Which share of Se replaced by Te gives the wanted lattice parameter b for GaIn5Se6 (single layer)

The task is to find the share of Se replaced by Te at which the lattice parameter b of GaIn5Se6 (single layer) reaches 20.5426 Å, within 0.0700 Å. Calculations with PBEsol in GPAW 26.7.0 answer it. Settings are fixed in advance. They are 0, 16.7, 66.7, 83.3 and 100 %, and runs are possible at these only.

At 83.3 %, the first calculation gives 21.7146 Å. That is too high. The direction is not yet known. A second run goes at 100 %. It gives 21.9871 Å.

A straight line through the last two runs reaches the target at about 11 %. The nearest available setting is 16.7 %. It gives 20.7503 Å. The last two runs define a straight line. It meets the target near 3 %. The run is made at 0 %, the nearest setting, and gives 20.5058 Å. This is within the tolerance. The search ends.

The table lists all runs described above. They appear in the order they were made.

| share replaced (%) | b (Å) |
|---|---|
| 83.3 | 21.7146 |
| 100 | 21.9871 |
| 16.7 | 20.7503 |
| 0 | 20.5058 |